### Search among crystals that contain tin for a target band gap

This search looked among 11 crystals that contain tin for one with a band gap of 1.01 eV, within 0.20 eV. Candidates were calculated one after another using AM05 in ABINIT 10.8.3.

Before the search, the mean nearest-neighbour distance of each candidate was already known from earlier calculations:

```
candidate              mean nearest-neighbour distance (Å)
TaIrSn (half-Heusler)                                2.667
SnO2 (rutile)                                        2.067
SnSe (rock salt)                                     2.978
Ba2ZrSnO6 (Fm-3m)                                    2.248
GeSn2Te2Se (P-3m1)                                   2.982
SiSn7 (P3m1)                                         2.749
BaSrZrSnO6 (F-43m)                                   2.230
SiSn (wurtzite)                                      2.595
Sr2ZrSnO6 (Fm-3m)                                    2.211
Ca3SnO (Pm-3m)                                       2.591
SiSn (P6_3mc)                                        2.595
```

Among crystals that contain tin, a larger mean nearest-neighbour distance mostly went with a smaller band gap in earlier results, and the search made use of this.

The search started from Sr2ZrSnO6, which gave 4.24 eV. Since the value was too high, TaIrSn was calculated next, as its mean nearest-neighbour distance of 2.667 Å was larger. The result was 0.94 eV. This crystal met the target of 1.01 eV and was therefore the one sought.